The target is a volume per atom of 10.009 Å³, within 0.600 Å³. There are 11 crystals of space group Cm to choose from. Candidates are calculated one by one, using PET-MAD-S 1.6 in UPET 0.3.1. For each candidate, the mean atomic mass is known in advance. It is shown below.

| candidate | mean atomic mass (u) |
|---|---|
| Ir3TeSe5 | 122.12 |
| NbW2CN2 | 83.44 |
| GaSb11 | 117.42 |
| NbWSi3Ge | 72.27 |
| Zr4SiGe7 | 75.12 |
| ScAl3B2N6 | 19.30 |
| Al2WSnO8 | 40.38 |
| CdHgSn3Se5 | 106.40 |
| Mg5Zn3Se4S4 | 47.61 |
| GaAlN2 | 31.18 |
| In2B2PN3 | 40.53 |

For crystals of space group Cm, earlier results link two properties. When the mean atomic mass is higher, the volume per atom is mostly larger. The search follows this trend. The first candidate is GaAlN2. Its volume per atom comes out at 10.900 Å³. This lies above the target. A lower mean atomic mass should help. ScAl3B2N6 is taken next, with a mean atomic mass of 19.30 u. The result is 10.210 Å³. This is the crystal we were looking for.